### Density among crystals that contain nitrogen

The candidates are 12 crystals that contain nitrogen. The goal is a density of 8.130 g/cm³, within 0.200 g/cm³. We calculate the density of one candidate after another, with rSCAN in GPAW 26.7.0.

The table below gives the known mean atomic mass of each candidate.

```
candidate,structure,mean atomic mass (u)
YAlN2,P4/mmm,36.0
InN,rock salt,64.4
ScAlN2,P4/mmm,25.0
ScBN2,R3m,20.9
AlGa2BN4,Pm,29.2
NbN,WC type,53.5
GaAlN2,P3m1,31.2
Al3P2N,P3m1,26.2
Ga3AlN4,P-43m,36.5
AlGa2N3,I-4m2,34.7
Mg3SbN,Pm-3m,41.7
YN,rock salt,51.5
```

Among crystals that contain nitrogen, earlier results link mean atomic mass and density. A higher mean atomic mass mostly means a higher density. We pick candidates on that basis. The first candidate is YAlN2. Its density comes out as 4.977 g/cm³. Too low. Next is NbN, whose mean atomic mass is higher (53.5 u). The result is 8.255 g/cm³. So this is the crystal we wanted. It meets 8.130 g/cm³.